Runs with optB86b-vdW in VASP 6.6.1 determine at which pressure the volume per atom of NiPdSiGe (Pmm2) equals 13.90 Å³, within 0.02 Å³. For this question, the workflow performs runs at 0, 1.5, 3 and 4.5 GPa and at no intermediate setting.

The first run, at 3 GPa, gives 13.61 Å³. The value so far is too low. Since pressure lowers the volume per atom, the search moves to 1.5 GPa, which gives 13.75 Å³. From a linear estimate on the last two points, the target lies at about -0.1 GPa. The run at the nearest setting, 0 GPa, gives 13.89 Å³. With the result inside the tolerance around the target of 13.90 Å³, the search finishes after three runs.